At what strain along [0001] under uniaxial stress does the density of LaYAl2O6 (R32) reach 5.87 g/cm³, to within 0.01 g/cm³? This question is addressed here by calculations with PBEsol in GPAW 26.7.0. The set of settings at which calculations were possible is limited to -1.2, 0, +1.2 and +2.4 %.

The starting point is 0 %, for which the calculation returns 5.96 g/cm³.

Given that the present result is too high, and given that stretching a crystal usually lowers its density, the appropriate next setting is +2.4 %. It gives 5.87 g/cm³.

The target is thus reached within the tolerance, and the search ends here.